**Pressure and the band gap of Nb2SnO6 (P-3m1)**

For Nb2SnO6 (P-3m1), we look for the pressure at which the band gap equals 2.813 eV within a tolerance of 0.030 eV. The answer is found by running PBE0@PBE calculations in GPAW 26.7.0 at several settings. Structural relaxation was done in a separate, earlier step with r2SCAN, and the values here were computed on the resulting structures. Calculations in this data set can be run only at 0, 2, 4 and 6 GPa, and no intermediate settings are available.

At 0 GPa, the starting point, the calculation yields 3.027 eV. The search began at one end of the settings, where the result turned out too high. Only one direction was left open after that, and the following run, at 2 GPa, gave 2.874 eV. Moving in the same direction as before, since the previous step fell short, the next run at 4 GPa yields 2.724 eV. No setting met the tolerance. 2 GPa and 4 GPa are neighbouring settings whose results lie on either side of the target of 2.813 eV, but neither comes close enough. The closer of the two is 2 GPa, with 2.874 eV, and a straight line between the two results reaches the target at about 2.8 GPa.